Question: at which pressure does the band gap of AlIn2As2P (Cm) reach 0.66 eV, within 0.03 eV? I answer it with PBE calculations in GPAW 26.7.0. The settings available to me are 0, 2, 4 and 8 GPa, and no others.

At 0 GPa the first run gives 0.49 eV. My first run was at one end of the range of settings, and its value came out too low. That leaves only settings on one side, so I ran 2 GPa next. It gives 0.67 eV. Close enough to 0.66 eV. I stop the search after two runs. Interpolated between the runs, the value would be exactly 0.66 eV at roughly 1.89 GPa.